Tuning the effective hole mass of KAg2PS4 (I-42m) by pressure

The question for KAg2PS4 (I-42m) is which pressure puts its effective hole mass at 0.460 mₑ, allowing 0.009 mₑ either way. We find out with PBEsol calculations in VASP. Only the settings 0, 2, 4 and 6 GPa were available for the calculations.

Starting with 0 GPa, we get 0.560 mₑ.

Because the starting setting was already at the edge of the range, a result that is too high leaves the search with only one direction to move in. Trying 2 GPa next gives 0.460 mₑ. With this result inside the tolerance, we can stop the search.